### Tuning the density of states near the Fermi level of HfTe2 (CdI2 type) by share of Hf replaced by Nb

Target: a density of states near the Fermi level of 0.37 states/eV per atom (within 0.02 states/eV per atom) for HfTe2 (CdI2 type). The share of Hf replaced by Nb is varied and each setting is calculated with HSE12s in VASP. Before these calculations, all structures had been relaxed with r2SCAN+D3(BJ). Calculations are available only at 0, 33.3, 66.7 and 100 %.

At 100 %, the starting point, the result is 0.48 states/eV per atom. A value above the target at the end of the range leaves only one direction open. The run with 66.7 % comes next and gives 0.45 states/eV per atom.

Right direction, not far enough: the next run is at 33.3 %, giving 0.37 states/eV per atom. This is within the tolerance of the target, and the search ends after three runs.